Finding a crystal with a set bulk modulus among crystals with the zinc-blende structure

For 12 crystals with the zinc-blende structure, r2SCAN+D4 calculations in VASP determine the bulk modulus one crystal at a time until one matches 226 GPa within 7 GPa.

The table below shows the volume per atom of each candidate, as found in earlier calculations.

```
candidate  volume per atom (Å³)
InP                      25.473
GaBi                     31.629
MgS                      22.363
GaSb                     28.485
BeSe                     17.071
BeS                      14.317
BeO                       6.811
GaAs                     22.453
BN                        5.864
ZnTe                     28.187
MgO                      11.755
BeTe                     22.424
```

For crystals with the zinc-blende structure, earlier results link a larger volume per atom to a lower bulk modulus in most cases, and the choice of the next candidate follows this trend.

1. For GaAs, the first candidate, the calculation yields 75 GPa.
2. Too low, so we choose MgO, whose volume per atom is smaller at 11.755 Å³. Its result is 131 GPa.
3. That is too low, so the next candidate has a smaller volume per atom: BN, at 5.864 Å³. It gives 397 GPa.
4. A linear estimate through the last two results gives a volume per atom of about 9.651 Å³ for the target. BeO, at 6.811 Å³, comes closest among those left and yields 223 GPa.

This crystal reaches the target of 226 GPa within the tolerance, and the search stops.